At which biaxial strain in the (010) plane does the mean nearest-neighbour distance of Pt2SiGe (P2_1/m) reach 2.467 Å, within 0.001 Å? We answer this with PBE calculations in VASP. Keep in mind that runs can be done at 0, +0.5, +1 and +1.5 % and nowhere in between.

We start at 0 % and get 2.459 Å. So far the result is too low. We know that stretching a crystal usually moves its atoms apart, so we move to +1 % and get 2.465 Å. From the last two runs, a linear estimate puts the target at about +1.33 %. At +1.5 %, the nearest available setting, the result is 2.467 Å. That is close enough to 2.467 Å, so we stop.